Here we search 13 crystals that contain oxygen for a density of 6.21 g/cm³, allowing 0.07 g/cm³. The calculations use r2SCAN in VASP and treat one candidate at a time.

Below, the candidates are listed with their mean atomic mass, which we know beforehand.

| candidate | structure | mean atomic mass (u) |
|---|---|---|
| CaPbC2O6 | R-3 | 36.7 |
| CdSeO4 | Pmn2_1 | 42.6 |
| Zn4CdO5 | R3m | 45.4 |
| CrTeO6 | P4/mmm | 34.4 |
| Li3BrO | Pm-3m | 23.3 |
| MgCdSnO3 | Pmm2 | 50.6 |
| HfAl2PbO6 | R32 | 53.6 |
| Ca2GaOsO6 | Fm-3m | 43.6 |
| TiCu2O4 | spinel | 34.1 |
| BaSrTiNbO6 | Pmmm | 46.2 |
| CaSnO3 | Amm2 | 41.4 |
| InFeO3 | R3c | 43.7 |
| Zn3CdO4 | R3m | 46.6 |

Earlier results for crystals that contain oxygen show that those with a higher mean atomic mass mostly have a higher density. We use this to guide the choice of candidates.

For InFeO3, the first crystal we calculate, the density is 6.33 g/cm³.

Since the value is too high, the next candidate should have a lower mean atomic mass. We take CdSeO4, with 42.6 u, which gives 5.19 g/cm³.

We are below the target, and a crystal with a higher mean atomic mass comes next: Ca2GaOsO6, at 43.6 u. Its result is 6.23 g/cm³.

This is close enough to the target, so we have found the crystal in question.